Biaxial strain in the (100) plane as a handle on the volume per atom of Tl6SiGeF14 (Cmmm)

We look for the biaxial strain in the (100) plane that gives Tl6SiGeF14 (Cmmm) a volume per atom of 16.883 Å³, within 0.030 Å³, using PBEsol calculations in GPAW 26.7.0. For this exercise, the available settings are limited to -1.2, 0, +1.2 and +2.4 %.

Starting at 0 %, the result is 16.670 Å³.
So far the result is too low, and it is known that stretching a crystal usually gives it more volume. The search therefore continues with +1.2 % and obtains 16.884 Å³.
The target of 16.883 Å³ is now met within the tolerance, and the search is complete.